We searched for the shear strain between [1-100] and [11-20] that brought the band gap of Ge2SnN4 (R3m) to 0.997 eV, to within 0.004 eV, using PBEsol calculations in VASP. Only a fixed set of settings was available for the simulations: 0, +1.2, +2.4 and +3.6 %.

The initial run was made at +2.4 % and gave 0.952 eV. Too low, and with only one point the direction was unknown. A second run at +1.2 % gave 0.980 eV. The last two runs, joined by a straight line, pointed to roughly +0.5 %. At 0 %, the closest setting on offer, the result was 0.999 eV. That was close enough to 0.997 eV, and the search ended after three runs.